Here we're looking for the pressure that gives CoS2 (Pa-3) a density of states near the Fermi level of 0.570 states/eV per atom, within 0.008 states/eV per atom. The calculations are done with PBEsol in GPAW. We can only run it at 0, 1.5, 3 and 4.5 GPa, so those are the settings to pick from.

The first run, at 1.5 GPa, gives 0.590 states/eV per atom. The value is above the target, but one run doesn't tell us which way to move. At 4.5 GPa we get 0.741 states/eV per atom. The last change went the wrong way. On the other side, at 0 GPa, we get 0.570 states/eV per atom. This result meets the target within the tolerance, and with three runs made, we're finished.

Here are all the runs from above, in the order we did them.

```
pressure (GPa)  DOS within 0.4 eV of the Fermi level (states/eV per atom)
1.5                                                                 0.590
4.5                                                                 0.741
0                                                                   0.570
```